### Screening films that contain oxygen for a chosen work function

We are looking for a work function of 3.216 eV, within 0.100 eV, among 15 films that contain oxygen. The work function is calculated for one crystal at a time, with PBEsol in the unnamed code.

The table below lists the mean nearest-neighbour distance of each candidate, known from earlier calculations.

| candidate | crystal structure | film | mean nearest-neighbour distance (Å) |
|---|---|---|---|
| TiNbO4(010) | Cmmm | 13.5 Å | 1.9389 |
| Ti2AlO5(001) | Cmcm | 4.8 Å | 1.8077 |
| Sr2Ca2Bi2O(100) | Imm2 | 7.2 Å | 2.6913 |
| VO2(110) | P4_2/mnm | 12.8 Å | 1.8292 |
| Ti3Ir3S2O10(100) | – | 10 Å, S at the surface | 1.9972 |
| Sr2Ca2BiSbO(100) | I4mm | 7.1 Å | 2.7193 |
| ThAgPO(100) | P4/nmm | 7.9 Å | 2.3869 |
| Sc6In2O(111) | Fm-3m | 15.4 Å | 2.4009 |
| LaInO(100) | P4/nmm | 6.1 Å | 2.5258 |
| TiWO4(100) | Pmma | 5.9 Å | 1.8598 |
| LiOsO3(11-20) | R-3c | 7.6 Å | 1.8612 |
| Ti9S2O7(10-11) | – | 7 Å, S at the surface | 2.0116 |
| Sr2CrO4(001) | I4/mmm | 18.8 Å | 2.0814 |
| NaCoO2(11-20) | R-3m | 5.8 Å | 1.9569 |
| Ba6NO3F2(010) | C2/m | 5.9 Å | 2.5610 |

This trend holds for films that contain oxygen in earlier results: a larger mean nearest-neighbour distance mostly comes with a smaller work function. It helps us decide which candidate to try.

1. Starting with Ti9S2O7(10-11), we get 4.375 eV.
2. Too high a result points to a larger mean nearest-neighbour distance, and ThAgPO(100), at 2.3869 Å, is calculated next, yielding 3.284 eV.

The result is close enough, so the search can stop here with this crystal.